At which biaxial strain in the (0001) plane does the volume per atom of Mo2TeSe3 (P3m1) reach 20.044 Å³, within 0.040 Å³? To answer this I ran calculations with PBE+D3(BJ) in VASP. Please keep in mind that the runs are restricted to -2.25, -1.5, -0.75 and 0 %.

A first run at -1.5 % gave a value of 20.275 Å³. It is known that stretching a crystal usually gives it more volume. As the value was too high, the next run used -2.25 %, and the result was 20.034 Å³. With this result the target is met within the tolerance, after two runs.